Our question is simple to state: what pressure brings the lattice parameter a of MnAu2 (I4/mmm) to 3.248 Å, to within 0.010 Å? Calculations with CHGNet 0.3.0 in the chgnet package will tell us. Runs are available at 0, 5, 10 and 15 GPa and at no other settings.

The first run, at 10 GPa, gives 3.296 Å.

The value so far is too high. We know that pressure usually shortens the lattice parameters, so the next setting to try is 15 GPa. It gives 3.250 Å.

That is within the tolerance, and no further runs are needed.